Which thickness of a film with (110) faces gives MgAu (CsCl type) a work function of 4.13 eV, within 0.01 eV? To find out, we ran PBEsol calculations in GPAW at several settings. Only the settings 4.6, 9.2, 13.8 and 18.4 Å were available for the runs.

The initial setting is 18.4 Å, and it gives 4.19 eV. With the first run at the extreme setting and its value too high, there is no room to move outward. The search proceeds with 9.2 Å and obtains 4.07 eV. The values at 9.2 Å and 18.4 Å lie on opposite sides of the target, so 13.8 Å is chosen next. The result is 4.13 eV. The search is therefore complete after three runs.